# Ta2SiGe4Pb (P-42m): biaxial strain in the (001) plane required for a target strain normal to the plane

Runs with PBE in GPAW 26.7.0 are used to locate the biaxial strain in the (001) plane at which the strain normal to the plane of Ta2SiGe4Pb (P-42m) equals 1.92 %, within 0.30 %. Runs can be set up at -2, -1, +1 and +2 %. Intermediate settings are not possible.

First run at −2 %: 2.66 %. The value is too high. A crystal that is stretched in a plane usually gets thinner across it, so the search moves to +1 %, which gives −1.36 %. A linear estimate gives about −1.4 %. Run at −1 %, nearest possible: 1.34 %. The target 1.92 % falls between the results of the neighbouring settings −2 % and −1 %. Neither is within tolerance. Best available: −1 %, 1.34 %. By linear interpolation the target would be reached near −1.4 %.